Screening crystals that contain iodine for a target band gap

Which of 13 crystals that contain iodine has a band gap of 1.338 eV, to within 0.080 eV? Each candidate is calculated in turn with PBE+D3(BJ) in VASP.

For reference, the table below lists the volume per atom of every candidate from previous calculations.

\begin{tabular}{lrr}
\hline
candidate & structure & volume per atom (Å³) \\
\hline
Mg4AsI5 & I4/mmm & 32.66 \\
Bi2Se2ICl & Pmn2\_1 & 29.89 \\
Bi2TeI & R-3m & 36.60 \\
LiAuICl & Pmm2 & 26.15 \\
AgAuICl & Pmm2 & 25.55 \\
Hg2PI & P3m1 & 31.85 \\
La2GeI2 & C2/m & 36.46 \\
Sc2I3Br3 & R3 & 33.71 \\
ZrHfI8 & P2 & 39.72 \\
AlAuPI & R3m & 21.11 \\
P5I2 & R-3m & 20.98 \\
CuAuIBr & P3m1 & 25.68 \\
YBiI6 & R3 & 41.76 \\
\hline
\end{tabular}

Candidates are picked using a trend seen in earlier results for crystals that contain iodine, where a larger volume per atom mostly goes with a larger band gap. Starting with P5I2, the result is 0.000 eV. Since this lies below the target, the next candidate is Bi2Se2ICl, with a larger volume per atom of 29.89 Å³. It gives 1.407 eV. With this result the crystal sought has been found, and the search ends.